Let's search 15 crystals that contain gallium for one whose longitudinal speed of sound comes to 6.9 km/s, within 0.1 km/s, calculating one candidate at a time with PET-MAD-S 1.6 in UPET 0.3.1. The table gives the mean atomic mass for all the candidates, known beforehand.

```json
[
  {"candidate": "Ga3In2SbAs4 (R3m)", "mean atomic mass (u)": 86.0},
  {"candidate": "Ga6Bi5Sb (Cm)", "mean atomic mass (u)": 132.1},
  {"candidate": "Al2Ga2Bi2SbP (C2)", "mean atomic mass (u)": 95.5},
  {"candidate": "LiGa (Fd-3m)", "mean atomic mass (u)": 38.3},
  {"candidate": "Sc3GaN4 (R-3m)", "mean atomic mass (u)": 32.6},
  {"candidate": "GaAs (R-3m)", "mean atomic mass (u)": 72.3},
  {"candidate": "Al3Ga2AsP4 (R3m)", "mean atomic mass (u)": 41.9},
  {"candidate": "Al5Ga3As4P4 (Cm)", "mean atomic mass (u)": 48.0},
  {"candidate": "AlGa5As2P4 (P3m1)", "mean atomic mass (u)": 54.1},
  {"candidate": "Al2GaIn3N6 (Cm)", "mean atomic mass (u)": 46.0},
  {"candidate": "Ga2In2SbAsP2 (Cm)", "mean atomic mass (u)": 78.5},
  {"candidate": "GaIn3SbP3 (R3m)", "mean atomic mass (u)": 78.6},
  {"candidate": "Ga2InAsP2 (P3m1)", "mean atomic mass (u)": 65.2},
  {"candidate": "AlGa2AsP2 (P3m1)", "mean atomic mass (u)": 50.5},
  {"candidate": "AlGaCuSe4 (I-4)", "mean atomic mass (u)": 68.0}
]
```

So for crystals that contain gallium, earlier results say the mean atomic mass and the longitudinal speed of sound mostly move in opposite directions. A higher mean atomic mass tends to mean a lower longitudinal speed of sound, and we pick on that basis.

First up is AlGa5As2P4, at 5.6 km/s. Below the target. Next is Sc3GaN4, whose mean atomic mass is lower at 32.6 u, giving 8.8 km/s. A straight line through the last two results puts the target at a mean atomic mass of about 45.4 u. Of the candidates left, Al2GaIn3N6 is nearest, at 46.0 u, and gives 6.9 km/s. So this is the crystal we were looking for.